**Exercise: setting the work function of ZrCuSiAs (P4/nmm) by changing the thickness of a film with (100) faces**

In this exercise, we look for the thickness of a film with (100) faces at which ZrCuSiAs (P4/nmm) has a work function of 4.60 eV, to within 0.01 eV. The calculations use PBEsol in VASP 6.6.1. Keep in mind that runs exist for 3.6, 5.5, 7.3 and 9.1 Å only.

At 9.1 Å, the first calculation gives 4.56 eV. Our first run sat at the end of the range of settings, and its value came out too low. Only settings on one side remain, so we try 5.5 Å next, which gives 4.64 eV. We know the target lies between the results at 5.5 Å and 9.1 Å. So we calculate at 7.3 Å, between these two, and obtain 4.60 eV. This is within the tolerance, so the search ends here.